The question addressed by these PBE calculations in FLEUR is at which pressure the maximum atomic spin moment of CaMn2AsP (P3m1) equals 3.24 μB, within a tolerance of 0.02 μB. Only the settings 0, 2, 4 and 8 GPa were available for the runs.

A first calculation at 0 GPa returns 3.37 μB. The opening run sat at one end of the available settings, and the value it produced was too high. The remaining candidates all lie on one side, so 4 GPa comes next. Its result is 3.13 μB. From the last two runs, a linear estimate puts the target at about 2.2 GPa. The closest setting available is 2 GPa, and there the result is 3.25 μB. Since this falls within the tolerance, the search is finished.